## Locating the biaxial strain in the (110) plane at which SiC (zinc blende) attains a target band gap

We determine the biaxial strain in the (110) plane at which the band gap of SiC (zinc blende) reaches 1.162 eV to within 0.010 eV, using PBEsol calculations in GPAW 26.7.0. Runs are available exclusively at 0, +1, +2 and +3 %, and no intermediate settings were examined.

Starting at 0 %, we obtain 1.240 eV. The starting setting lay at the end of the available range and produced a value that was too high. Only settings on one side are thus admissible, and +2 %, tested next, gives 1.081 eV. A straight line through the last two runs reaches the target at approximately +1.0 %. The nearest available setting, +1 %, gives 1.157 eV. This value meets the target within the tolerance, and no further calculations are required.